Target: band gap = 0.52 eV ± 0.10 eV. Candidates: 11 crystals that contain nitrogen. Method: r2SCAN in VASP, one candidate per run. Values of mean nearest-neighbour distance for the candidates, from earlier calculations:

| candidate | structure | mean nearest-neighbour distance (Å) |
|---|---|---|
| Ta3NbN4 | Imm2 | 2.20 |
| YSc2AlN4 | Cccm | 2.19 |
| HfVN2 | R-3m | 2.16 |
| HfWN2 | P-6m2 | 2.20 |
| Zr2Hf2C3N | R-3m | 2.29 |
| ScAl2Ga2InN6 | Cm | 1.94 |
| Ga4As2PN | R3m | 2.24 |
| Sr4MgZnN4 | Cmmm | 2.17 |
| GaAlN2 | Pca2_1 | 1.90 |
| Y3Si6N11 | P4bm | 1.81 |
| BiSbN2O | Cc | 2.09 |

The choice is guided by earlier results for crystals that contain nitrogen, in which a larger mean nearest-neighbour distance was mostly accompanied by a smaller band gap.

The first candidate is Y3Si6N11, with a band gap of 3.50 eV.

The value is above the target, which calls for a larger mean nearest-neighbour distance. Sr4MgZnN4, at 2.17 Å, gives 0.49 eV.

This is the crystal sought. The search is complete after two runs.